Among 10 films that contain sulfur, the one with an ionisation energy of 4.70 eV, within 0.06 eV, was sought. The ionisation energy was calculated for one candidate at a time at the PBE level with GPAW 26.7.0. The following table lists the candidates together with their band gap, taken from earlier calculations.

```
candidate          crystal structure                    film  band gap (eV)
MgHg2SeS2(11-20)                P3m1                   6.4 Å            1.4
LiGaS2(110)                    I-42d                  10.0 Å            2.7
Si3SO5(100)                        –  13 Å, S at the surface            0.7
Li4SiGeS6(010)                    Cm                  17.7 Å            2.3
Ge5Te4S(010)                      Cm                   4.2 Å            0.8
Li2ScBiS4(010)                  C2/m                   9.5 Å            1.2
SnS2(001)                      Fd-3m                  13.2 Å            0.8
Y2Al2SO5(11-20)                    –  11 Å, S at the surface            3.2
MgZn3Se2S2(11-20)               P3m1                   6.0 Å            2.4
La2SnS5(100)                    Pbam                   4.0 Å            1.3
```

For films that contain sulfur, earlier results indicate that the ionisation energy is mostly higher when the band gap is larger. This relation was applied in selecting the candidates.

The search was started with Y2Al2SO5(11-20), giving 7.42 eV. This result is too high, so a crystal with a smaller band gap was chosen next: Si3SO5(100), whose band gap is 0.7 eV. It gave 4.14 eV. According to a linear estimate, the target corresponded to a band gap of about 1.1 eV. The next candidate was Li2ScBiS4(010) (1.2 eV), which gave 5.12 eV. As the value was too high, Ge5Te4S(010) was taken next because of its smaller band gap of 0.8 eV. A value of 4.74 eV was obtained. This crystal is therefore the one that was sought, and the search was ended.